Control of the volume per atom of NaYSe2 (R-3m) through the biaxial strain in the (0001) plane

Using PBEsol in Quantum ESPRESSO, we searched for the biaxial strain in the (0001) plane at which NaYSe2 (R-3m) has a volume per atom of 24.194 Å³, within 0.040 Å³. Only -2.4, -1.6, -0.8 and 0 % are available as settings for the runs.

At 0 %, the result is 24.928 Å³. The current result is too high. Because stretching a crystal usually gives it more volume, the search moved to −1.6 %, which gave 24.440 Å³. A straight line through the last two runs points to about −2.41 %. The run at −2.4 %, the nearest setting, gives 24.192 Å³. The result is close enough to 24.194 Å³, so no further runs were needed.